# Screening crystals that contain palladium by net spin moment per atom

A net spin moment per atom of 0.90 μB, to within 0.06 μB, is wanted from among 16 crystals that contain palladium. The net spin moment per atom is worked out in Quantum ESPRESSO 7.5 with PBEsol, one crystal at a time. Each candidate has a known density of states near the Fermi level from earlier calculations. They are as follows.

\begin{tabular}{lr}
\hline
candidate & DOS within 0.2 eV of the Fermi level (states/eV per atom) \\
\hline
Co2Pd (Immm) & 1.109 \\
Mn2AgPdAs2 (P-4m2) & 0.589 \\
FeCoPd (P3m1) & 1.196 \\
CoNiPdPt (Pmmm) & 1.375 \\
MnCoNi5Pd (Pmm2) & 1.296 \\
FeCoNiPd (P2/m) & 0.915 \\
Fe3Pd (Cu3Au type) & 1.066 \\
FeCo3Ni3Pd (P-4m2) & 1.090 \\
Fe3Pd (Immm) & 0.782 \\
Fe6PdPt (P4/mmm) & 1.026 \\
Ni3Pd2Pt3 (P4mm) & 1.560 \\
Fe2Co3Pd3 (P4mm) & 0.764 \\
Ni2PdPt (R3m) & 1.519 \\
Co2Ni2Pd (R-3m) & 1.212 \\
Co2Ni4PdPt (Pmmm) & 1.421 \\
Ni2Pd (P6\_3/mmc) & 1.948 \\
\hline
\end{tabular}

Earlier results suggest a rule for crystals that contain palladium. Those with a higher density of states near the Fermi level mostly show a smaller net spin moment per atom, and the next candidate is picked accordingly.

The first candidate is FeCoNiPd, with a net spin moment per atom of 1.39 μB.

That is too high, so next comes a crystal with a higher density of states near the Fermi level: Co2Ni2Pd, at 1.212 states/eV per atom. It gives 1.04 μB.

A straight line through the last two results puts the target at a density of states near the Fermi level of about 1.331 states/eV per atom. Of those left, MnCoNi5Pd comes nearest (1.296 states/eV per atom) and gives 1.06 μB.

The result for MnCoNi5Pd moved away from the target, against the rule of thumb. So density of states near the Fermi level is not all that counts. The search continues. Since the value is too high, CoNiPdPt is chosen for its higher density of states near the Fermi level of 1.375 states/eV per atom. Its result is 0.89 μB.

This is the crystal that was looked for, so the search ends here.